This search asks which of 11 point defects in crystals that contain gallium reaches a substitution energy of -1.37 eV, with a tolerance of 0.06 eV. The calculations use PBEsol in the unnamed code and treat the candidates one by one. The table below lists the change in volume per atom of all candidates, taken from calculations done earlier.

| candidate | crystal structure | defect | change in volume (%) |
|---|---|---|---|
| AlGa3As2P2 | Cm | Ge-doped, cell of 32 atoms | 0.678 |
| AlGa5As3P3 | Cm | Ge-doped, cell of 36 atoms | 0.078 |
| LaMgGa | P-62m | Li-doped, cell of 27 atoms | -0.639 |
| Ti3Ga | P6_3/mmc | Mn-doped, cell of 24 atoms | -1.566 |
| Lu3GaO6 | R-3 | Pb-doped, cell of 40 atoms | 3.792 |
| Al2GaInO6 | Cm | Si-doped, cell of 40 atoms | -2.367 |
| Ga2TeSe2 | I4_1md | Bi-doped, cell of 30 atoms | -0.196 |
| ZnGaAu | P-62m | Cu-doped, cell of 27 atoms | -1.874 |
| Ga3SbAs2 | P3m1 | Sn-doped, cell of 24 atoms | -0.220 |
| Zn3Ga2Se6 | R3 | As-doped, cell of 33 atoms | -0.446 |
| Ga2Ag2TeS3 | C2 | Ge-doped, cell of 32 atoms | 0.995 |

We can let earlier results guide the search. Among point defects in crystals that contain gallium, those with a larger change in volume per atom have mostly also shown a higher substitution energy.

The first candidate is Ge-doped AlGa5As3P3, and the calculation gives a substitution energy of 1.30 eV.

To bring the value down toward the target, we pick a crystal with a smaller change in volume per atom, namely Si-doped Al2GaInO6 with -2.367 %. It yields -1.34 eV.

So this is the crystal we were looking for, with a result close enough to -1.37 eV. The search took two runs.